We look for the biaxial strain in the (110) plane that brings the minimum optical phonon frequency of SrTiO3 (cubic perovskite) to 169 cm⁻¹, to within 1 cm⁻¹, with rigid-ion Morse calculations run in LAMMPS. Runs can be done only at 0, +0.8, +1.6 and +2.4 %.

At +2.4 %, the first result is 143 cm⁻¹.

Since the first run, at an extreme setting, came out too low, the search can only move in one direction. +1.6 % is next and yields 152 cm⁻¹.

A linear estimate based on the last two runs gives about +0.09 %. The closest setting available is 0 %, with 169 cm⁻¹.

That meets the target 169 cm⁻¹ within the tolerance. Search complete after three runs.

The table lists all runs described above in the order in which they were made.

```
strain (%)	min. optical phonon at Γ (cm⁻¹)
2.4	143
1.6	152
0	169
```